The task is to find, among 11 crystals that contain tellurium, one with a density of 4.263 g/cm³ within 0.100 g/cm³. Candidates are calculated one by one with PET-OMAD-S in UPET 0.3.1. The mean atomic mass of each candidate is already known:

```
candidate	structure	mean atomic mass (u)
Te5Se	P1	119.50
ZnHg3Te4	P-43m	147.19
Ca2TeSe	R-3m	71.68
Mg2Cd2Te3Se	Fmm2	91.90
AlGa3Te2S4	Cm	61.96
Li3AsTe4	I-42m	75.77
Tl2CdTe4	I-4	147.37
Mg7HgTe2Se6	Amm2	68.73
Ca2YInTe5	P2_1	102.43
Zn5Te2Se3	R3m	81.90
MgZn2Cd2Te5	Imm2	101.79
```

Among crystals that contain tellurium, a higher mean atomic mass has mostly gone with a higher density in earlier results, and the search uses this as a guide.

Starting with Te5Se, the result is 6.577 g/cm³. The result is too high. A crystal with a lower mean atomic mass follows, AlGa3Te2S4 at 61.96 u, and gives 4.103 g/cm³. By a linear estimate, the target lies at a mean atomic mass of about 65.68 u. The next candidate is Mg7HgTe2Se6, nearest at 68.73 u, with a result of 4.059 g/cm³. The rule of thumb fails for Mg7HgTe2Se6, whose result moved away from the target. The mean atomic mass does not settle the matter alone. To raise the result, a crystal with a higher mean atomic mass is taken: Li3AsTe4 (75.77 u). Its result is 4.258 g/cm³. This is the crystal that was looked for, and the search stops here.